This entry determines the biaxial strain in the (001) plane at which SnCO4 (Cc) attains a volume per atom of 11.81 Å³, within a tolerance of 0.03 Å³. The calculations use PET-MAD-S 1.6+D3(BJ) and were run in UPET 0.3.1. It should be understood that results can be obtained solely at -2, -1, 0, +1 and +2 %.

At −1 %, the starting point, the result is 11.64 Å³.
The next run uses 0 % and gives 11.80 Å³. This setting was chosen because the value so far was too low, and stretching a crystal usually gives it more volume.
This result agrees with the target of 11.81 Å³ within the tolerance, and the search ends after two runs.